For CaZn2 (Imma), the pressure is sought at which the melting point equals 1020 K to within 6 K. The runs were made in VASP with PBEsol. Melting points come from a machine-learned potential, with a correction to PBEsol. Only the settings 0, 1, 2 and 3 GPa are available for the runs.

A first run was made at 0 GPa, giving 972 K. Since the first run, at an extreme setting, gave a value that was too low, the settings on one side only are left. The next run is made with 1 GPa, giving 1024 K. The tolerance is met, so the search is ended here.